### Searching crystals that contain arsenic for a given density

Here's a search through 11 crystals that contain arsenic for a density of 5.19 g/cm³ (tolerance 0.04 g/cm³). Each density is an r2SCAN calculation in VASP 6.6.1, done one candidate at a time.

Here are the candidates with their known mean atomic mass:

| candidate | mean atomic mass (u) |
|---|---|
| Al3In3As5P (Cm) | 69.2 |
| AlIn2AsP2 (I-4m2) | 65.6 |
| Ga6SbAsP4 (C222) | 61.6 |
| Ga2AsP (R3m) | 61.3 |
| AlGaIn3AsP4 (Cm) | 64.0 |
| AlGa5In2As8 (Cm) | 75.3 |
| AlIn2As2P (I-4m2) | 72.9 |
| YAsO3 (R3m) | 42.4 |
| Al3CuAs2Se2 (P-4m2) | 56.5 |
| YAs (CsCl type) | 81.9 |
| AlGaIn2As3P (Cm) | 72.8 |

What helps here is that, in earlier results for crystals that contain arsenic, a higher mean atomic mass has mostly come with a higher density. So the mean atomic mass can guide which one to check.

First up: YAsO3, with a density of 4.05 g/cm³.

Too low means going to a higher mean atomic mass. For AlIn2AsP2 (mean atomic mass 65.6 u) the result is 4.42 g/cm³.

That's below the target. Next is YAs, whose mean atomic mass is higher at 81.9 u, and it gives 5.97 g/cm³.

The linear estimate from the last two results is a mean atomic mass of about 73.7 u. AlIn2As2P comes closest among those left, with 72.9 u, and gives 4.74 g/cm³.

A straight line through the last two results puts the target at a mean atomic mass of about 76.2 u. Of the candidates left, AlGa5In2As8 is closest (75.3 u), and it gives 5.18 g/cm³.

AlGa5In2As8 meets the target with 5.18 g/cm³, against 5.19 g/cm³, after five runs.